This record follows a search through 9 crystals of space group Pa-3 for a formation energy of -1.84 eV/atom, within 0.04 eV/atom. Each candidate is calculated in turn with LDA, using GPAW 26.7.0. For each candidate, the mean nearest-neighbour distance from earlier calculations is as follows.

```
candidate  mean nearest-neighbour distance (Å)
NiAs2                                     2.35
PtAs2                                     2.43
PdSe2                                     2.50
PdAs2                                     2.44
GeO2                                      1.91
PtBi2                                     2.75
AlSb                                      2.62
PtS2                                      2.37
TiS2                                      2.42
```

Earlier results for crystals of space group Pa-3 show that those with a larger mean nearest-neighbour distance mostly have a higher formation energy. This guides the choice of the next candidate.

The first candidate is TiS2, whose formation energy comes out at -1.19 eV/atom. The result lies above the target, so the search moves to a smaller mean nearest-neighbour distance. NiAs2, at 2.35 Å, gives -0.31 eV/atom. The rule of thumb fails for NiAs2, whose result lies further from the target. So the mean nearest-neighbour distance is not the only thing that counts. We continue the search. Since the result exceeds the target, the next choice is GeO2, whose mean nearest-neighbour distance of 1.91 Å is smaller. It yields -1.85 eV/atom. That is within tolerance: GeO2 gives -1.85 eV/atom. The search is finished after three runs.